For Sr2IrO4 (I4/mmm), the pressure is sought at which the density comes to 7.480 g/cm³ (within 0.010 g/cm³). Calculations with PET-MAD-S 1.6 in UPET 0.3.1 were used for this. The available settings are limited to 0, 1.5, 3 and 4.5 GPa.

A first calculation was made at 4.5 GPa, giving 7.627 g/cm³.
The value so far is too high. Since pressure raises the density, the next run uses 3 GPa, which gives 7.556 g/cm³.
From a straight line through the two most recent results, the target should be met near 1.4 GPa. The run was made at 1.5 GPa, the nearest possible setting, giving 7.481 g/cm³.
With this, the tolerance is satisfied and the search was stopped.